A crystal with the wanted effective hole mass among crystals of space group Pm that contain sulfur

The target was an effective hole mass of 0.43 mₑ, within 0.05 mₑ. The candidates were 9 crystals of space group Pm that contain sulfur. I calculated one at a time, with LDA in GPAW. The structures were relaxed with r2SCAN+rVV10 before these calculations.

From earlier calculations, the candidates have the following band gaps.

| candidate | band gap (eV) |
|---|---|
| Ge4Se3S | 0.9 |
| WMo3Se3S5 | 0.8 |
| CdSn5S6 | 0.5 |
| Sn4TeSeS2 | 0.4 |
| GeSnSeS | 0.7 |
| WMo3Te4Se3S | 0.8 |
| Sn4Se3S | 0.6 |
| WMo3Te3Se3S2 | 0.6 |
| WMo3TeSe3S4 | 0.8 |

For crystals of space group Pm that contain sulfur, earlier results show a clear trend. A larger band gap usually means a larger effective hole mass. So I picked candidates with that in mind.

I started with Sn4Se3S, which gave 0.35 mₑ. That falls short. A crystal with a larger band gap should help, so I ran GeSnSeS, whose band gap is 0.7 eV. It gave 0.43 mₑ. That matches 0.43 mₑ within the tolerance. This is the one. It took two runs.